The aim is to find the pressure at which the minimum direct gap of BiSbTe3 (P3m1) reaches 0.339 eV, to within 0.007 eV. Calculations with r2SCAN+D3(BJ) in VASP 6.6.1 are used for this. No settings other than 0, 0.5, 1 and 2 GPa are available for calculation.

Starting at 0 GPa gives 0.425 eV. The first run used a setting at one end of the available range, and its value was too high. Only settings on one side therefore remain, and the next is 1 GPa, which gives 0.336 eV.

That is close enough to 0.339 eV, and the search finishes here. Between the runs, exactly 0.339 eV corresponds to about 0.966 GPa by interpolation.